The question here is at which thickness of a film with (11-20) faces the surface energy of YH2Cl (P6/mmm) reaches 0.581 J/m², within 0.002 J/m². We answer it with PBEsol calculations in VASP. The available settings are limited to 3.8, 7.6, 11.4 and 15.2 Å.

Our first try is at 11.4 Å, which gives 0.575 J/m². Since the value is too low and one run shows no direction, we add a run at 15.2 Å. It comes out at 0.581 J/m². The result falls within the tolerance, so the search is finished after two runs.